At which biaxial strain in the (001) plane does WMoO6 (Amm2) have an in-plane stress of -2.6 GPa, to within 0.6 GPa? We address this with PBEsol calculations in the unnamed code. The set of possible settings was limited to -2, -1, +1 and +2 %.

The starting point is -2 %. It gives -5.7 GPa. The value obtained so far is too low. Since more stretching needs more tensile stress, the search moves to +1 %. This run gives 2.9 GPa. A linear estimate from the last two points puts the target near -0.9 %. We run at -1 %, the closest setting available. The result is -2.9 GPa. The result is within the tolerance. No further runs are needed.